Question: what pressure gives Sb2Te3 (R-3m) a maximum zone-centre phonon frequency without LO shift of 185.13 cm⁻¹, within 0.20 cm⁻¹? Runs at several settings with PET-MAD-S 1.6+D3(BJ) in UPET answer it. Only the following settings can be run: 0, 2, 4 and 8 GPa.

Run 1 is at 0 GPa. It gives 179.31 cm⁻¹. Next run: 4 GPa, which gives 185.62 cm⁻¹. It was chosen because the first run used a setting at one end of the range and gave too low a value, so all remaining candidates lie on one side. Between 0 GPa and 4 GPa the value passes the target, so the next setting is 2 GPa. The result is 184.45 cm⁻¹. Since 2 GPa and 4 GPa are adjacent settings and the target 185.13 cm⁻¹ lies between their results, the search cannot go further. Neither result is within the tolerance. The closer is 4 GPa, giving 185.62 cm⁻¹. A linear estimate between the two places the target at roughly 3.2 GPa.